## Solution sheet: c-axis Drude plasma energy of crystals of two elements

Goal: a c-axis Drude plasma energy of 4.55 eV, within 0.10 eV. Candidates: 8 crystals of two elements. Method: LAK in VASP, one candidate per run.

The volume per atom of every candidate is known from earlier calculations. Here they are.

```
candidate  structure  volume per atom (Å³)
TiAl          P4/mmm                16.447
TiH2          I4/mmm                 7.286
LiBi          P4/mmm                25.648
WC           WC type                10.524
IrRu         WC type                14.331
MoC          WC type                10.590
LiAs          P4/mmm                16.382
PtRu         WC type                15.059
```

Among crystals of two elements, earlier results link volume per atom and c-axis Drude plasma energy. A larger volume per atom mostly means a higher c-axis Drude plasma energy. We pick candidates on that basis.

LiBi is calculated first. Its c-axis Drude plasma energy is 5.65 eV. Above the target. The next candidate, TiAl, has a smaller volume per atom of 16.447 Å³. It gives 4.60 eV. This is the crystal we were looking for.